To find which of 16 crystals that contain oxygen reaches an onset of strong absorption of 4.33 eV within 0.20 eV, the candidates are calculated in turn with mBJ in VASP. Before these calculations, the structures had been relaxed with a different method, HSE06. The table below lists the minimum direct gap of each candidate, taken from earlier calculations.

| candidate | structure | minimum direct gap (eV) |
|---|---|---|
| GeCO4 | I-4 | 7.96 |
| SiGeO4 | I-4 | 7.79 |
| HfGeO3 | cubic perovskite | 2.64 |
| Sc2Ge2O7 | C2/m | 5.88 |
| Mg5ZnO6 | P-6m2 | 4.63 |
| LaInO3 | cubic perovskite | 1.81 |
| GeSiO3 | cubic perovskite | 3.32 |
| GeSnO3 | cubic perovskite | 3.23 |
| SrSnO3 | I4/mcm | 3.51 |
| Rb2KNb3O9 | P3m1 | 3.63 |
| LaYO3 | cubic perovskite | 1.89 |
| Ta2O5 | C2/m | 4.72 |
| MgSiO3 | R-3 | 8.31 |
| Mg5HgO6 | P-6m2 | 0.90 |
| ZrGeO3 | cubic perovskite | 2.59 |
| Mg5CdO6 | P-6m2 | 3.43 |

For crystals that contain oxygen, earlier results indicate that the onset of strong absorption is mostly higher where the minimum direct gap is larger. The search uses this to decide which candidate to try.

1. Starting with GeSnO3, the calculated onset of strong absorption is 3.87 eV.
2. Since the value is too low, a candidate with a larger minimum direct gap is chosen next. This is Rb2KNb3O9, whose minimum direct gap is 3.63 eV, and its result is 4.29 eV.

This value matches 4.33 eV within the tolerance, so this crystal is the one that was looked for.